# Which thickness of a film with (11-20) faces gives InAlN2 (R3m) the wanted surface energy

At what thickness of a film with (11-20) faces does the surface energy of InAlN2 (R3m) come to 1.571 J/m² within 0.002 J/m²? I determined this with PBEsol calculations in VASP. The available runs cover 4.9, 6.6, 8.2 and 9.9 Å and nothing in between.

I start at 9.9 Å and get 1.529 J/m². My first run used a setting at one end of the available range, and the value came out too low. That left only the settings on one side. I ran 6.6 Å next, and it gave 1.571 J/m². That is close enough, so no further runs were needed.